At which biaxial strain in the (001) plane does In2AsP (P-4m2) reach a strain normal to the plane of 2.680 %, to within 0.300 %? This is settled by PET-OMAD-S calculations run in UPET. Runs can be done at -2.4, -1.2, +1.2 and +2.4 % only.

Run 1, at +2.4 %, comes out at −2.759 %. Result too low at this point. It is known that a crystal that is stretched in a plane usually gets thinner across it. Following that, −1.2 % was tried and gave 1.371 %. The target should fall at about −2.3 %, going by a straight line through the last two runs. −2.4 % is the nearest available choice and gives 2.723 %. This meets the tolerance. Search finished.